# Reaching a target minimum optical phonon frequency in InP (zinc blende) by adjusting the biaxial strain in the (001) plane

For InP (zinc blende), the aim is a minimum optical phonon frequency of 281.67 cm⁻¹, within 0.70 cm⁻¹. The biaxial strain in the (001) plane is varied, and each setting is calculated with PBE in GPAW. Calculations are available only at -2, -1, +1 and +2 %.

A first run at −2 % gives 291.81 cm⁻¹. The first run used an extreme setting, and its value was too high. Only settings on one side therefore remain. The next run uses −1 %. It gives 289.29 cm⁻¹. A straight line through the last two runs reaches the target at about +2.0 %. The nearest available setting is +2 %, which gives 276.90 cm⁻¹. The last two runs define a straight line that meets the target at roughly +0.8 %. The setting +1 % lies closest to this. It gives 281.67 cm⁻¹. The target of 281.67 cm⁻¹ is thus met within the tolerance. The search ends after four runs.